Finding the strain along [1-100] under uniaxial stress that gives WMoS4 (P-6m2) a target electronic permittivity

The target here is an electronic permittivity of 12.125 for WMoS4 (P-6m2), accepted within 0.006. Runs at different values of the strain along [1-100] under uniaxial stress are calculated with PBE+D3(BJ) in VASP 6.6.1 until one meets it. Runs are available only at the following settings: -2, -1, 0, +1 and +2 %.

The starting point is 0 %, and the result there is 12.175. The value so far is too high, but one run gives no direction. A second run at +2 % gives 12.293.

A straight line through the last two runs reaches the target at about -0.8 %. The nearest available setting is -1 %, which gives 12.142. Since the result moved toward the target but fell short, the next setting is -2 %, further in the same direction. It gives 12.128. With this result inside the tolerance, the workflow stops, having used four runs in total.

Each run mentioned above is summarised in the table that follows, in the order it was made.

```
strain (%),electronic relative permittivity
0,12.175
2,12.293
-1,12.142
-2,12.128
```